This section searches 9 crystals of space group I-4 for a mean nearest-neighbour distance of 2.151 Å, within 0.010 Å. Each candidate is calculated in turn with PET-OMAD-S in UPET 0.3.1.

The table below lists the known mean atomic mass of each candidate.

| candidate | mean atomic mass (u) |
|---|---|
| ZrHfTiGeO8 | 43 |
| HfSnTe4 | 135 |
| ZnCu2SiSe4 | 67 |
| VInHg2As4 | 108 |
| Si9C | 26 |
| ZnCuAgSnS4 | 60 |
| MgAu2SnS4 | 83 |
| GaIn2BAs4 | 76 |
| AlGaCu2S4 | 44 |

Within crystals of space group I-4, the mean nearest-neighbour distance is mostly larger where the mean atomic mass is higher. This rule from earlier results directs the search.

The search starts with ZnCuAgSnS4. The result is 2.324 Å.

Too high a value calls for a lower mean atomic mass. The next candidate is ZrHfTiGeO8, at 43 u. The result is 1.865 Å.

The straight line through the last two results points to a mean atomic mass of about 54 u. The next candidate is AlGaCu2S4, at 44 u. Its value is 2.273 Å.

The search ends without a match. The results so far place the wanted mean atomic mass between 43 u and 44 u. None of the untried candidates has a mean atomic mass in that range. The closest result is that of AlGaCu2S4, at 2.273 Å. The search used three runs in total.